### Search over pressure for a target lattice parameter a in HfTiMo2Si4 (Pmm2)

The task for HfTiMo2Si4 (Pmm2) is to find the pressure that brings its lattice parameter a to 3.141 Å, within 0.002 Å, using r2SCAN calculations in VASP 6.6.1. We can run at 0, 1.5, 3, 4.5 and 6 GPa, with nothing in between.

The search starts at 1.5 GPa, which gives 3.172 Å. Current result is too high, and pressure usually shortens the lattice parameters. That points to 4.5 GPa, which comes out at 3.150 Å. Fitting a straight line to the last pair of runs points to about 5.7 GPa. At 6 GPa, the nearest setting on offer, the result is 3.141 Å. Close enough to 3.141 Å. Done after three runs.